Question: what biaxial strain in the (001) plane gives SrLi2Nb2O7 (Cmcm) a mean nearest-neighbour distance of 2.0271 Å, within 0.0010 Å? The runs below use PBE as implemented in Quantum ESPRESSO. Available settings: -1.5, -0.75, 0, +0.75 and +1.5 %. Calculations at other settings are not possible.

Starting at -0.75 %, I get 2.0119 Å. My current result is too low, and stretching a crystal usually moves its atoms apart. I therefore chose +0.75 % and obtained 2.0220 Å.

From a straight line through the last two points, the target lies at roughly +1.51 %. I use +1.5 % and get 2.0276 Å. This meets the target within the tolerance, which ends the search after three runs.